## Searching crystals that contain bromine for a given band gap

Task: search 11 crystals that contain bromine for a band gap of 5.14 eV within 0.20 eV, running PBEsol in VASP for one candidate at a time. Below, formation energy for each candidate, taken from earlier calculations.

\begin{tabular}{lrr}
\hline
candidate & structure & formation energy (eV/atom) \\
\hline
Au2BrCl & P3m1 & 0.125 \\
FeNiSbBr & P3m1 & 0.119 \\
Cu2BrN & P-4m2 & 0.351 \\
Rb2CuPbBr6 & Fm-3m & -1.185 \\
Zn2CdBr4F2 & I4/mmm & -1.255 \\
Na4IBr3 & Pm-3m & -1.592 \\
Cs2SnBrCl5 & I4mm & -1.562 \\
CsRbBr2 & P-3m1 & -1.854 \\
Na4BrF3 & Pm-3m & -2.255 \\
Ca2Si2As2PBr3 & Cm & -0.701 \\
Cs2SnPbIBr5 & Pmmm & -1.331 \\
\hline
\end{tabular}

Guide: in earlier results for crystals that contain bromine, the band gap is mostly smaller where the formation energy is higher.

1. The first candidate is Cs2SnBrCl5, with a band gap of 2.19 eV.
2. This is too low, so a crystal with a lower formation energy comes next: Na4BrF3, with a formation energy of -2.255 eV/atom. It gives 5.00 eV.

This is the crystal sought, found after two runs.